**Matching a wanted band gap within crystals that contain mercury**

To find which of 9 crystals that contain mercury reaches a band gap of 1.152 eV within 0.030 eV, the candidates are calculated in turn with M06-SX in VASP. The calculations start from structures that were relaxed earlier with HSE06.

Each candidate's mean atomic mass is already known. The table below lists these values.

```
candidate      structure  mean atomic mass (u)
AlAgHg2S4          I-42m                  83.0
Ag2HgSiTe3O           Cm                 105.4
Cd5HgSe2S4          P3m1                  87.4
Ag2HgSiTeSe2O         Cm                  93.2
NaAlHg2S4          I-42m                  72.4
HgPb5Se2S4         P-6m2                 126.9
Ag2HgSiTe2SeO         Cm                  99.3
AlAuHg2S4          I-42m                  94.2
Ag2HgSiSe3O           Cm                  87.2
```

In earlier results for crystals that contain mercury, the band gap mostly falls as the mean atomic mass rises, so that a higher mean atomic mass goes with a smaller band gap. The candidates are chosen accordingly.

The search begins with AlAgHg2S4, which gives 1.799 eV. The result is above the target. The search therefore moves to a crystal with a higher mean atomic mass, Ag2HgSiTe3O (105.4 u), which gives 1.162 eV. The search is complete after two runs, because this crystal matches the target within the tolerance.